## Screening crystals of space group Cm for a crystal with a given volume per atom

Which of 12 crystals of space group Cm has a volume per atom of 24.11 Å³, within 0.70 Å³? We calculate the volume per atom one candidate at a time with PET-MAD-S 1.6 in UPET 0.3.1.

Here are the candidates with their known mean atomic masses:

```json
[
  {"candidate": "Zr4HfV2N7", "mean atomic mass (u)": 53.1},
  {"candidate": "Ga2In3As2P3", "mean atomic mass (u)": 72.7},
  {"candidate": "Ga5SbAs3P", "mean atomic mass (u)": 72.6},
  {"candidate": "Al3GaBi2SbP", "mean atomic mass (u)": 90.2},
  {"candidate": "Ti3Ta2CN4", "mean atomic mass (u)": 57.4},
  {"candidate": "TaNbMo3", "mean atomic mass (u)": 112.3},
  {"candidate": "Ga6PN5", "mean atomic mass (u)": 43.3},
  {"candidate": "YAl2Ga4InN8", "mean atomic mass (u)": 40.5},
  {"candidate": "Cs3KSe6", "mean atomic mass (u)": 91.2},
  {"candidate": "GaIn2Sb3N6", "mean atomic mass (u)": 62.4},
  {"candidate": "Al3B3PN5", "mean atomic mass (u)": 17.9},
  {"candidate": "AlIn3B2N6", "mean atomic mass (u)": 39.8}
]
```

We choose candidates with one rule in mind: in earlier results for crystals of space group Cm, those with a higher mean atomic mass mostly had a larger volume per atom. We start with YAl2Ga4InN8. Its volume per atom comes out as 12.33 Å³. That's too low, so next is a crystal with a higher mean atomic mass: Ga2In3As2P3, at 72.7 u. It gives 24.39 Å³. That matches the target within the tolerance. This crystal is the one we were looking for.